# Target band gap of WMoS4 (single layer) and the corresponding biaxial strain in its plane

A band gap of 1.752 eV, within 0.020 eV, was sought for WMoS4 (single layer) by varying the biaxial strain in its plane. All runs were performed with GFN1-xTB in tblite. Runs are restricted to the settings -1, -0.5, 0, +0.5 and +1 %.

A first run was made at 0 % and gave 1.654 eV. As the value was too low and the direction of change was not yet known, a second run was made at +0.5 %. It gave 1.548 eV.

A straight line through the last two runs reaches the target at about -0.46 %. The nearest available setting, -0.5 %, gave 1.762 eV. As this falls within the tolerance, no further settings were examined.